## The biaxial strain in the (100) plane at which WMoSe4 (Pmma) reaches a target minimum direct gap

This section records a search for the biaxial strain in the (100) plane that brings the minimum direct gap of WMoSe4 (Pmma) to 1.505 eV, with a tolerance of 0.008 eV. All runs use HSE06@PBE in GPAW. Each structure had first been relaxed with PBE+D3(BJ). Calculations are available only at the following settings: 0, +1, +2 and +3 %.

The first run, at +2 %, gives 1.638 eV. That exceeds the target, but one point alone does not indicate which way to go. A second run at +3 % gives 1.671 eV. The step went the wrong way. A run on the other side, at 0 %, yields 1.506 eV. The result agrees with the target of 1.505 eV within the tolerance, so the search stops here.